## Setting the in-plane stress of ScTaO4 (Cmmm) by adjusting the biaxial strain in the (001) plane

At what biaxial strain in the (001) plane does ScTaO4 (Cmmm) reach an in-plane stress of 3.20 GPa, to within 0.60 GPa? Calculations with MACE-MPA-0+D3(BJ) in MACE 0.3.16 answer this. Any answer must be taken from the settings that can actually be run, which are -1.6, -0.8, +0.8 and +1.6 %.

Starting at +1.6 %, the result is 5.51 GPa. The value so far is too high. Since more stretching needs more tensile stress, the next run moves to +0.8 %, which gives 2.83 GPa. The result lies within the tolerance, which ends the search after two runs.